Which strain along [010] under uniaxial stress gives BaSrZrTiO6 (Pmmm) a volume per atom of 13.43 Å³? A result within 0.01 Å³ counts as a hit. Runs are made with rigid-ion Morse in LAMMPS 22 Jul 2025. Only a fixed set of settings is available. These are -2.4, -1.6, -0.8 and 0 %.

We start at 0 %. The result is 13.49 Å³. So far the result is too high. Since stretching a crystal usually gives it more volume, we move to -1.6 %. The result is 13.38 Å³. Draw a straight line through the last two results. It meets the target near -0.87 %. The closest setting we can use is -0.8 %, which gives 13.43 Å³. The value lies within the tolerance. We stop after three runs.

The following table summarizes each run from the steps above. Rows appear in the order of the calculations.

```
strain (%),volume per atom (Å³)
0,13.49
-1.6,13.38
-0.8,13.43
```